**Memo: biaxial strain in the (0001) plane needed to reach a target in-plane stress for BP (wurtzite)**

The task is to locate the biaxial strain in the (0001) plane at which BP (wurtzite) reaches an in-plane stress of 4.5 GPa, with a tolerance of 0.9 GPa. Calculations were done with PBE in SIESTA 5.4.2. Only the following settings can be checked: -2, -1, +1 and +2 %.

The first run, at −1 %, gives −4.7 GPa. At this stage the value is too low. Given that more stretching needs more tensile stress, +2 % is the setting to try. It returns 8.2 GPa.

The next setting comes from a straight line through the last two runs, which hits the target at roughly +1.1 %. Nearest available is +1 %, with 4.3 GPa. That is within tolerance of the target, so the search stops here.